Among 8 point defects in crystals that contain rubidium, we look for a change in volume per atom of 0.7 % within 0.1 %. Candidates are run one after another, with PET-MAD-S 1.6 in UPET.

The table lists the distance to the site's neighbours of each candidate from earlier calculations.

\begin{tabular}{lrrr}
\hline
candidate & crystal structure & defect & mean distance to neighbours (Å) \\
\hline
Rb4Au7Sn2 & R-3m & Ba-doped, cell of 26 atoms & 3.8540 \\
Rb2KAu3Sb2 & R-3m & Ba-doped, cell of 32 atoms & 4.0737 \\
Rb2TeBr6 & Fm-3m & K-doped, cell of 36 atoms & 3.8108 \\
RbCu4S3 & P4/mmm & K-doped, cell of 32 atoms & 3.6613 \\
RbK2Cl3 & Immm & 25\% Ba & 3.1233 \\
RbCaF3 & cubic perovskite & Ra-doped, cell of 35 atoms & 3.0147 \\
Rb2Pt3S4 & Fmmm & Cs-doped, cell of 36 atoms & 3.8595 \\
RbWN2F & P4/mmm & 25\% C & 2.0977 \\
\hline
\end{tabular}

We use a trend from earlier results for point defects in crystals that contain rubidium: where the distance to the site's neighbours is larger, the change in volume per atom is mostly smaller. We start with RbWN2F with 25% C, which gives 3.1 %. Too high. Next is RbK2Cl3 with 25% Ba, whose distance to the site's neighbours is larger, at 3.1233 Å. The result is 2.6 %. This is too high, so we pick a crystal with a larger distance to the site's neighbours: Ba-doped Rb2KAu3Sb2, at 4.0737 Å. It gives -0.9 %. Fitting a straight line to the last two results points to about 3.6392 Å in distance to the site's neighbours. Among those left, K-doped RbCu4S3 is nearest with 3.6613 Å. Its result is -0.8 %. Summary: no hit. Expected distance to the site's neighbours: between 3.1233 Å and 3.6613 Å, based on the results and the search rule. Untried candidates in that range: none. Closest result: K-doped RbCu4S3, with -0.8 %.